The task: among 15 sheets that contain bismuth, find one whose energy above the bulk is 0.57 J/m², within 0.01 J/m². We run PET-OMAD-S+D3(BJ) in UPET for one crystal at a time.

Here is the mean nearest-neighbour distance of each candidate, as found in earlier calculations.

```
candidate            form  mean nearest-neighbour distance (Å)
Bi2S3            2 layers                                2.746
Bi2Sb4Te9        2 layers                                2.999
Bi2Sb2Te3S3      2 layers                                2.794
BiSbTe2S         3 layers                                2.902
BiSb3Te2Se4  single layer                                2.818
Bi4SeS5      single layer                                2.755
BiSbS3       single layer                                2.687
BiSb5Te6Se3  single layer                                2.948
Bi3SbTe3Se3      2 layers                                2.886
BiSbTe3          3 layers                                3.022
YBi2SbS6     single layer                                2.652
Bi2TeSe2         3 layers                                2.909
Bi3SbTe6         2 layers                                3.025
Bi2Se3           2 layers                                2.864
BiSb3Te6         2 layers                                2.993
```

Earlier results give us a rule of thumb for sheets that contain bismuth. When the mean nearest-neighbour distance is larger, the energy above the bulk is mostly higher too. This guides which candidate we try.

Our first calculation is for BiSb3Te6. It gives 0.79 J/m².

This is too high, so we go to a crystal with a smaller mean nearest-neighbour distance. That is Bi4SeS5, with 2.755 Å. Its result is 0.57 J/m².

It meets the target within the tolerance. We have found our crystal.